Among 13 crystals that contain sulfur, a crystal with a maximum zone-centre phonon frequency without LO shift of 303 cm⁻¹, within 10 cm⁻¹, was sought. Candidates were calculated one after another using SevenNet-l3i5 in SevenNet.

The following values of mean nearest-neighbour distance, one per candidate, came from earlier calculations.

| candidate | structure | mean nearest-neighbour distance (Å) |
|---|---|---|
| ZrSiGeS6 | P2 | 2.210 |
| Sn2SN2 | Immm | 2.280 |
| CdPb5Se2S4 | C2/m | 2.873 |
| Ti2InS4I | P4/mmm | 2.495 |
| Mn4SeS3 | P3m1 | 2.455 |
| ZrSiS4 | Cmmm | 2.385 |
| PbSO4 | Pmn2_1 | 1.660 |
| ZrSO | P2_13 | 2.273 |
| HfTi2Pb3S9 | Cmmm | 2.498 |
| YAgSO | P3m1 | 2.241 |
| LiVGaS4 | Imma | 2.394 |
| VSi2BiS2 | P4mm | 2.576 |
| Zr2TeS3 | R-3m | 2.640 |

The choice was guided by earlier results for crystals that contain sulfur: in most of them, a larger mean nearest-neighbour distance came with a lower maximum zone-centre phonon frequency without LO shift. Starting with CdPb5Se2S4, the result was 219 cm⁻¹. To bring the value up toward the target, Zr2TeS3 was taken next for its smaller mean nearest-neighbour distance of 2.640 Å. The result was 312 cm⁻¹. This crystal was accepted as the one sought, which ended the search.